## Finding the strain along [110] under uniaxial stress that gives SiO2 (P4_32_12) the wanted volume per atom

The task here is to find the strain along [110] under uniaxial stress at which SiO2 (P4_32_12) has a volume per atom of 15.22 Å³, allowing 0.04 Å³ either way. The calculations use PET-OMat-S in UPET. For this question, I am limited to -2, -1, 0, +1 and +2 %.

At 0 % the calculation gives 15.33 Å³. My result is too high at this point. Since stretching a crystal usually gives it more volume, the next setting should be -2 %. It gives 15.00 Å³.

From the last two runs, a straight line suggests about -0.7 %. I take -1 %, the nearest available setting, which gives 15.14 Å³. No setting meets the tolerance. The target of 15.22 Å³ lies between the results for -1 % and 0 %, which are neighbours, but neither is close enough. The closest is -1 %, with 15.14 Å³. A straight line between the two results reaches the target at about -0.6 %.

Here, in the order in which I made them, are all the runs discussed so far.

| strain (%) | volume per atom (Å³) |
|---|---|
| 0 | 15.33 |
| -2 | 15.00 |
| -1 | 15.14 |